At which strain along [11-20] under uniaxial stress does the volume per atom of TaVCN (P31m) equal 9.791 Å³, within 0.008 Å³? PBEsol calculations in Quantum ESPRESSO are used to answer this. Runs are available at -1.5, -0.75, 0, +0.75 and +1.5 % and at no intermediate or further settings.

The first run, at 0 %, gives 9.872 Å³. Because stretching a crystal usually gives it more volume, a value that is too high indicates which side to search. The next setting was -0.75 %, and the result was 9.831 Å³. The straight line through the two most recent results crosses the target at about -1.48 %. At -1.5 %, the nearest setting available, the result is 9.790 Å³. The result is within the tolerance, which ends the search. In total, three runs were needed.